At which biaxial strain in the (0001) plane does the mean nearest-neighbour distance of Ga3In2P5 (R3m) reach 2.4121 Å, within 0.0008 Å? We answer this with PET-OMat-S calculations in UPET 0.3.1. Only the settings -2.25, -1.5, -0.75 and 0 % are available, so the search is limited to these values.

First setting: 0 %. Result: 2.4175 Å.

So far the result is too high. We know that stretching a crystal usually moves its atoms apart, so the next run uses -0.75 %. It gives 2.4123 Å. The result matches the target within the tolerance, so we stop here.